This search looks for the pressure that brings the mean nearest-neighbour distance of Si11Sn (C222) to 2.452 Å, to within 0.003 Å, using PBEsol calculations in VASP. The set of permitted settings is limited to 0, 3, 6 and 12 GPa.

At 0 GPa, the first run yields 2.491 Å. 6 GPa is chosen next because the value is too high and pressure usually brings the atoms closer together. The calculation returns 2.454 Å. This value is close enough to the target, and the search stops here.